The task is to determine the share of In replaced by Al that brings the lattice parameter a of In4Sb2AsP (Pm) to 6.87 Å ± 0.02 Å, by calculations with PBEsol in VASP. Only the settings 0, 37.5, 62.5, 87.5 and 100 % can be computed.

The search begins at 100 %, which gives 6.80 Å. A value too low at the extreme setting leaves settings on one side only. Of these, 62.5 % comes next. Its result is 7.00 Å. A linear estimate from the last two results puts the target near 87 %. The closest setting available, 87.5 %, gives 6.87 Å. The result of 6.87 Å at 87.5 % lies within the tolerance. The search ends after three runs.